The aim is to find the biaxial strain in its plane at which the film height of HfSnTe2Se2 (single layer) reaches 3.35 Å, within 0.01 Å. Calculations with MACE-MPA-0 in MACE are used to answer this. Calculations are available only at the settings -1, -0.5, 0, +0.5 and +1 %.

At 0 %, the first calculation yields 3.31 Å. A second point is needed, as the value is too low but one run cannot show which way to go. At +0.5 %, the result is 3.29 Å. A straight line fitted to the previous two runs crosses the target at about -1.00 %. The next calculation uses the closest available setting, -1 %, and yields 3.35 Å. That result is within the tolerance, and the search is complete after three runs.